At which biaxial strain in the (010) plane does ScAlN2 (C2/m) have an in-plane stress of 7.92 GPa, within 0.80 GPa? The calculations below, done with PBEsol in the unnamed plane-wave code, answer this. The setup allows runs at -1.6, -0.8, +0.8 and +1.6 % and at no other settings.

The first run, at +0.8 %, gives 4.06 GPa. The value so far is too low. Since more stretching needs more tensile stress, the next run was +1.6 %, which gave 7.90 GPa. That is close enough to 7.92 GPa, so no further runs are needed.